# Solving for the number of layers at which CdH2O2 (P-3m1) reaches a target effective electron mass

The question is at which number of layers the effective electron mass of CdH2O2 (P-3m1) reaches 0.328 mₑ. A tolerance of 0.005 mₑ is allowed. Calculations with r2SCAN+rVV10 in VASP 6.6.1 answer it. Only the following settings can be computed: 1, 2, 3 and 4 layers.

A run at 2 layers comes first. It returns 0.355 mₑ.

Too high. A single run cannot show the direction. The next run is at 3 layers. It yields 0.325 mₑ. This is close enough. The search is complete after two runs.